**Searching films that contain tin for a target surface energy**

Which of 13 films that contain tin reaches a surface energy of 0.955 J/m², within 0.040 J/m²? We answer by computing candidates in turn with PBEsol in VASP 6.6.1. The following table lists the mean nearest-neighbour distance of every candidate from earlier calculations.

```
candidate,crystal structure,film,mean nearest-neighbour distance (Å)
Cs2SnCl6(111),Fm-3m,11.9 Å,2.71
Cu2AuSn(001),Cmcm,4.4 Å,2.64
Si3Sn2C(010),Imm2,5.9 Å,2.20
SnO2(100),P4_2/mnm,4.8 Å,2.02
NiSnSb2(11-20),R3m,4.2 Å,2.51
SnPb4Se3S2(11-20),R-3m,8.5 Å,2.75
SnTe(001),rock salt,9.4 Å,3.04
GeSnO4(100),Pmn2_1,6.1 Å,1.85
LiInSn(110),half-Heusler,11.8 Å,2.87
SnSiO4(110),C222_1,5.1 Å,1.71
CuSn(11-20),NiAs type,6.2 Å,2.57
RbSn3(0001),P6_3/mmc,8.1 Å,3.12
ZnSnBi2(11-20),R3m,6.9 Å,2.78
```

Earlier results for films that contain tin show that a larger mean nearest-neighbour distance mostly goes with a lower surface energy. This trend guides the choice of candidates.

We start with RbSn3(0001), which gives 0.258 J/m². The result is too low. We therefore pick a crystal with a smaller mean nearest-neighbour distance: NiSnSb2(11-20), at 2.51 Å. It gives 0.592 J/m². A linear estimate from the last two results suggests a mean nearest-neighbour distance near 1.85 Å. The closest remaining candidate is GeSnO4(100), with 1.85 Å. Its result is 1.449 J/m². A straight line through the last two results puts the target at a mean nearest-neighbour distance of about 2.23 Å. Among the remaining candidates, Si3Sn2C(010) comes nearest, at 2.20 Å. It gives 0.954 J/m². It matches 0.955 J/m² within the tolerance. The search ends after four runs.